**Selecting from crystals that contain aluminium by band gap**

Goal: among 11 crystals that contain aluminium, find one with a band gap of 3.68 eV within 0.10 eV. Each candidate is calculated in turn with r2SCAN+rVV10 using VASP. Structures used here were relaxed beforehand with rVV10. Known values of mean atomic mass for the candidates are as follows.

| candidate | structure | mean atomic mass (u) |
|---|---|---|
| AlB3N4 | Amm2 | 14.43 |
| YAlBN3 | P-3m1 | 28.12 |
| AlB3N4 | P-6m2 | 14.43 |
| AlB5N6 | P-6m2 | 13.76 |
| AlBN2 | P-6m2 | 16.45 |
| Al5InSbN5 | P3m1 | 36.79 |
| AlBN2 | Pmma | 16.45 |
| AlGe2SbTe5 | P3m1 | 103.56 |
| Al2AsI | Cm | 63.95 |
| AlGaBN3 | P-3m1 | 24.92 |
| Al4Ga2As3I3 | Cm | 71.07 |

Among crystals that contain aluminium, earlier results show that a higher mean atomic mass mostly goes with a smaller band gap, and the choice follows this.

With YAlBN3 as the starting point, the result is 0.00 eV. Since the result falls short of the target, AlB5N6 follows, with a lower mean atomic mass of 13.76 u, and yields 3.72 eV. This is the crystal that was looked for. It meets 3.68 eV, and the search needed two runs.